Target: a strain normal to the plane of -1.0 % for TeO3 (R-3c), within 0.1 %. Setting: biaxial strain in the (10-10) plane. Method: LDA in VASP. Calculations are available only at -1.6, -0.8, +0.8 and +1.6 %.

We start at -0.8 %. This gives 0.5 %. The current result is too high. It is known that a crystal that is stretched in a plane usually gets thinner across it. The search therefore moves to +0.8 %, which gives -0.5 %. A straight line through the last two runs reaches the target at about +1.60 %. The nearest available setting is +1.6 %. It gives -1.0 %. This value is close enough to -1.0 %. The search is complete after three runs.